# Tuning the density of ZrHfO4 (Cmmm) by biaxial strain in the (001) plane

Aim: to find the biaxial strain in the (001) plane at which the density of ZrHfO4 (Cmmm) reaches 7.67 g/cm³, within 0.01 g/cm³. Method: PBEsol calculations in VASP. The available settings are limited to -3, -2, -1 and 0 %, and each run uses one of these.

Starting at 0 %, the calculation yields 7.37 g/cm³.

The current result is too low. It is known that stretching a crystal usually lowers its density, so the search moves to -2 %, where the value is 7.57 g/cm³.

The last two runs, joined by a straight line, place the target at about -3.0 %. At -3 %, the nearest setting available, the result is 7.67 g/cm³.

This is within the tolerance, and the search ends.